Here the task is to find, among 17 films with (100) faces, a crystal with an ionisation energy of 5.12 eV, within 0.10 eV. The ionisation energy is calculated in VASP with PBE, candidate by candidate.

The mean nearest-neighbour distance of every candidate is known from previous calculations and is collected in the following table.

| candidate | crystal structure | film | mean nearest-neighbour distance (Å) |
|---|---|---|---|
| Al2GaIn2Sb5(100) | Imm2 | 9.1 Å | 2.7211 |
| B3AsN2(100) | Imm2 | 4.3 Å | 1.6121 |
| AlGa4P5(100) | I-4 | 13.1 Å | 2.3830 |
| SiO2(100) | P4_2/mnm | 4.2 Å | 1.7043 |
| NbAlO4(100) | C2/m | 5.8 Å | 1.8534 |
| Sc3AlIn2N6(100) | C2/m | 13.5 Å | 2.1720 |
| KMgSb(100) | P4/nmm | 4.8 Å | 3.0074 |
| Al3AsP2(100) | Imm2 | 11.8 Å | 2.3761 |
| Na2BiSbO4(100) | C2 | 11.8 Å | 2.1241 |
| ZnHg4Te5(100) | I-4m2 | 7.0 Å | 2.7776 |
| NaLaTi2O6(100) | I-42m | 10.9 Å | 1.9876 |
| HfTiO4(100) | I-4m2 | 3.9 Å | 1.9040 |
| AlGa2P3(100) | Cmc2_1 | 5.8 Å | 2.3495 |
| Al2GaAs3(100) | I-4m2 | 4.0 Å | 2.4181 |
| Mg4ZnS5(100) | C2/m | 21.2 Å | 2.4869 |
| ZrHfO4(100) | Pmmn | 3.6 Å | 1.9926 |
| GaIn4As5(100) | Imm2 | 4.3 Å | 2.5554 |

Earlier results for films with (100) faces show that those with a larger mean nearest-neighbour distance mostly have a lower ionisation energy. This relation guides the choice among the candidates. SiO2(100) is taken first, with a result of 8.89 eV. The result is too high. The next candidate therefore has a larger mean nearest-neighbour distance: ZnHg4Te5(100), at 2.7776 Å, which gives 4.97 eV. The last two results, joined by a straight line, point to a mean nearest-neighbour distance of about 2.7365 Å. The next candidate is Al2GaIn2Sb5(100), whose mean nearest-neighbour distance of 2.7211 Å comes closest, and it gives 4.70 eV. The value for Al2GaIn2Sb5(100) departs from the target, which the rule of thumb did not predict. The mean nearest-neighbour distance is thus not all that counts, and the search proceeds. To raise the value, a crystal with a smaller mean nearest-neighbour distance is needed. GaIn4As5(100), with 2.5554 Å, gives 5.13 eV. With this result the search is complete after four runs, and this crystal is the one sought.